This part of the work searches over pressure for C (diamond) until its shear modulus matches 543.14 GPa to within 0.80 GPa, using PBEsol calculations in Quantum ESPRESSO 7.5. We can carry out the calculations at 0, 2, 4, 6 and 8 GPa, and at no other settings.

First up is the run at 4 GPa, which gives 535.70 GPa. This falls short of the target, and a single run gives no direction, so we added a run at 0 GPa. The result is 527.55 GPa. A straight line through the last two runs reaches the target at about 7.7 GPa. The nearest setting we can use is 8 GPa, which gives 543.61 GPa. We are now within the tolerance of the target, so no further runs are needed. In total the search took three runs.